A crystal with a minimum direct gap of 4.2 eV, within a tolerance of 0.1 eV, is sought among 13 crystals of space group R32 that contain oxygen. Calculations are performed one crystal at a time, with PBE in SIESTA 5.4.2. The geometries were taken from an earlier relaxation with PBEsol. The mean atomic mass of each candidate is already known and is listed below.

| candidate | mean atomic mass (u) |
|---|---|
| SrSc2HfO6 | 45.20 |
| BaTiAl2O6 | 33.52 |
| GaInO3 | 46.51 |
| SrZrAl2O6 | 32.88 |
| LaYAl2O6 | 37.78 |
| ZrPbBi2O6 | 81.24 |
| AlInO3 | 37.96 |
| SrSc2ZrO6 | 36.48 |
| CdSnO3 | 55.82 |
| Al3InO6 | 29.18 |
| ZnSnO3 | 46.42 |
| LaSc2InO6 | 43.96 |
| AlGaO3 | 28.94 |

The choice of candidates is guided by earlier results for crystals of space group R32 that contain oxygen, in which a higher mean atomic mass mostly goes with a smaller minimum direct gap. A first calculation for CdSnO3 gave a minimum direct gap of 0.6 eV. As the last result is too low, AlGaO3, with a lower mean atomic mass (28.94 u), was calculated next and gave 4.2 eV. With this result inside the tolerance, the search among the crystals was concluded after two runs.